Our aim was to identify, among 12 crystals of space group P3m1, a crystal with an effective hole mass of 0.571 mₑ to within 0.050 mₑ. Each candidate's effective hole mass was calculated in turn with PBE in VASP.

As a starting point, the band gap of each candidate, obtained in earlier calculations, is given in the table below.

```
candidate	band gap (eV)
YAl5N6	2.55
Al2GaAs3	0.94
YAlIn2N4	0.74
YAl2InN4	1.40
SrLiLaTi3O9	2.19
Zn3HgSeS3	0.74
Si3SnO8	3.06
Li3LaSbP	0.35
Cd4Te3Se	0.32
Al2In4As3P3	0.41
Mg2ZnTe2S	0.58
Mg3Zn2CdSe6	1.22
```

Since earlier work on crystals of space group P3m1 found that a larger band gap usually accompanies a larger effective hole mass, the candidates were chosen with this in mind.

Our starting point was YAl2InN4, for which the calculation gave 0.665 mₑ. Since the value lay above the target, the next candidate was Al2GaAs3, which has a smaller band gap of 0.94 eV, and its calculation returned 0.163 mₑ. A straight line through the last two results puts the target at a band gap of about 1.31 eV. Of the remaining candidates, Mg3Zn2CdSe6 comes nearest with 1.22 eV, and it gave 0.452 mₑ. Taken together, the results so far and the rule that guided the search place the wanted crystal at a band gap between 1.22 eV and 1.40 eV, yet none of the untried candidates falls in that range, so the search ends here without a match. The closest result was that of YAl2InN4, at 0.665 mₑ.